Question: at which share of Ir replaced by Rh does the lattice parameter a of AlIr (CsCl type) reach 4.250 Å, within 0.001 Å? Calculations with MACE-MPA-0 in MACE answer it. Runs are possible only at the following settings: 0, 33.3, 66.7 and 100 %.

The first run, at 100 %, gives 4.244 Å. An extreme setting was tried first, and its value is too low. The search therefore moves to the remaining side, starting with 66.7 %, which yields 4.250 Å. This matches the target of 4.250 Å within the tolerance, so the search ends after two runs.